The share of Ag replaced by Li at which the lattice parameter a of Ag (fcc) reaches 4.122 Å within 0.001 Å is sought. It is determined by PBE calculations with VASP 6.6.1. Results can be obtained at 0, 3.7, 6.25 and 12.5 % and at no intermediate or additional settings.

A first run is made at 0 %, giving 4.146 Å. With the end of the range already tried and found too high, the remaining settings all lay on one side. Of these, 6.25 % was chosen next. It gave 4.133 Å.

From a straight line through the last two results, the target is expected at about 11.5 %. The run at 12.5 %, the nearest possible, gives 4.122 Å. This is within the tolerance, and the search ends.